### Finding a given effective electron mass among crystals that contain zinc

Which of 11 crystals that contain zinc has an effective electron mass of 0.43 mₑ, within 0.02 mₑ? The effective electron mass is calculated with PBEsol in Quantum ESPRESSO, one candidate at a time.

Earlier calculations give the band gap for each candidate. The values are listed below.

```
candidate          band gap (eV)
ZnCdC2O6 (R32)              3.15
SrZnF4 (P4/mmm)             3.98
ZnAgAsO4 (I-4)              0.75
Zn3CdTe2S2 (Cmm2)           0.65
ZnPdP4 (Pc)                 0.45
ZnInSiN3 (Cc)               1.57
K2ZnS2O6 (R-3m)             4.04
MgZn3Si4N8 (P1)             3.43
Zn5Te4S (R3m)               0.50
Mg2ZnO3 (Immm)              2.84
CsZnSb (P-6m2)              0.47
```

Earlier work on crystals that contain zinc links band gap to effective electron mass. A larger band gap mostly comes with a larger effective electron mass. The choice of candidates follows this.

Zn3CdTe2S2 is calculated first and gives 0.10 mₑ. Below target. We move to a larger band gap and calculate MgZn3Si4N8, at 3.43 eV. This gives 0.34 mₑ. Since the result is too low, the next choice is K2ZnS2O6, with a larger band gap of 4.04 eV. The calculation gives 0.53 mₑ. A straight line through the two latest results hits the target at a band gap of roughly 3.72 eV. The best match left is SrZnF4 with 3.98 eV. Its value is 0.48 mₑ. The range from 3.43 eV to 3.98 eV is where the wanted band gap should lie. That range follows from the results so far and the rule that guided the search. It contains no untried candidate. The closest result was 0.48 mₑ, for SrZnF4. The search ends here without a match.